To identify a crystal with an ionisation energy of 5.2 eV (tolerance 0.1 eV) among 9 films that contain sulfur, LDA calculations were run in SIESTA for one candidate at a time. These calculations were performed on structures previously relaxed with PBEsol.

Previously calculated values of the band gap for the candidates are summarised below.

| candidate | crystal structure | film | band gap (eV) |
|---|---|---|---|
| GaCuS2(11-20) | P3m1 | 7.5 Å | 1.18 |
| Si7S2O12(0001) | – | 13 Å, S at the surface | 2.84 |
| Mg5TeS4(100) | I-4m2 | 8.3 Å | 1.89 |
| ZnCd3Se2S2(010) | Cm | 6.2 Å | 2.13 |
| Pb5SeS4(010) | Immm | 11.9 Å | 1.06 |
| Zn2Cd3Se2S3(11-20) | R3m | 4.1 Å | 2.41 |
| LiNbS3(11-20) | R-3 | 9.2 Å | 0.77 |
| Pb2SeS(110) | P4/mmm | 6.0 Å | 1.29 |
| Zn4CdS5(11-20) | R3m | 3.8 Å | 3.03 |

Earlier results for films that contain sulfur had shown a tendency for those with a larger band gap to have a higher ionisation energy as well, and the search made use of this.

Starting with Zn2Cd3Se2S3(11-20), we obtained 6.2 eV. Since the value exceeded the target, the next candidate had a smaller band gap. This was Pb2SeS(110) (1.29 eV), which gave 4.7 eV. The straight line through the previous two results reached the target at a band gap of about 1.66 eV. Among those left, Mg5TeS4(100) was nearest, at 1.89 eV, and its result was 5.2 eV. With this result, the crystal that was looked for had been found.